Here we look for a crystal with a Debye temperature of 229 K, within 30 K, among 10 crystals with the rock-salt structure. One candidate at a time is calculated with rSCAN using VASP.

The mean atomic mass of each candidate is already known, as listed in the table below.

```
candidate  mean atomic mass (u)
TiN                       30.94
ZrAs                      83.07
PbS                      119.63
CdO                       64.20
BaTe                     132.47
CaO                       28.04
ZrN                       52.62
BaS                       84.70
MgO                       20.15
BaO                       76.66
```

For crystals with the rock-salt structure, earlier results show a common pattern: when the mean atomic mass is higher, the Debye temperature is mostly lower. Let's use that to pick candidates.

1. To start, we calculate TiN and obtain 948 K.
2. Because the result is too high, we choose PbS, whose mean atomic mass of 119.63 u is higher. Its result is 233 K.

This is the crystal we were looking for, so the search is finished.